Setting the surface energy of V2Mn (CdI2 type) by varying the thickness of a film with (0001) faces

Using SevenNet-l3i5 in SevenNet, we search for the thickness of a film with (0001) faces at which the surface energy of V2Mn (CdI2 type) equals 3.101 J/m², give or take 0.007 J/m². Calculations are available only at 5.2, 7.8, 10.4 and 13 Å, so the answer has to be one of these settings.

We begin at 7.8 Å and obtain 3.047 J/m². Too low so far. Since one run alone does not show which way to go, a second one follows at 13 Å, yielding 2.956 J/m². This went the wrong way, and the next run is therefore at 5.2 Å, on the opposite side, giving 3.099 J/m². This lies within the tolerance, so 3.101 J/m² counts as reached after three runs in total.